The task is to find the thickness of a hydrogen-capped film with (111) faces at which C (diamond) has an electron affinity of 1.044 eV, to within 0.010 eV. The electron affinity is calculated with PBEsol in GPAW. Runs are possible at 4.1, 8.2, 12.3 and 16.4 Å and at no other setting.

We start at 16.4 Å. The result is 0.786 eV. Next comes 8.2 Å, which gives 0.820 eV. It is chosen because the first run, made at the extreme setting, gave a value that was too low, so only settings on the opposite side are left to try. We are moving the right way but have not arrived yet, so we continue to 4.1 Å. The result is 1.044 eV. This is within the tolerance of the target, so the search ends here.